For Ge5SnN8 (F-43m), the strain along [001] under uniaxial stress is changed until the uniaxial stress is −1.833 GPa, within 0.300 GPa. All runs are done with PBE in GPAW 26.7.0. Only the values -1.6, -0.8, +0.8 and +1.6 % can be sampled in the calculations.

We start at −1.6 %. The result is −3.426 GPa. The value so far is too low. We know that more stretching needs more tensile stress. The next run therefore used +0.8 %. It gave 1.692 GPa. A linear estimate from the last two runs puts the target near −0.85 %. The closest setting is −0.8 %. It gives −1.708 GPa. At −0.8 %, the value is −1.708 GPa. This meets the target of −1.833 GPa. The search took three runs.

The table below lists all runs in the order in which they were made.

| strain (%) | uniaxial stress (GPa) |
|---|---|
| −1.6 | −3.426 |
| 0.8 | 1.692 |
| −0.8 | −1.708 |